This search looked for the biaxial strain in the (0001) plane that brought the volume per atom of GaIn3Se3S (P3m1) to 26.69 Å³, with a tolerance of 0.08 Å³, using PBE+D3(BJ) in GPAW 26.7.0. The set of settings at which runs could be made was restricted to -1.5, 0, +1.5 and +3 %.

A first calculation was made at 0 %. The result was 27.25 Å³.
At this point the result was too high. It is known that stretching a crystal usually gives it more volume. The search therefore moved to -1.5 %, which gave 26.69 Å³.
With the result within the tolerance around the target of 26.69 Å³, the search was complete after two runs.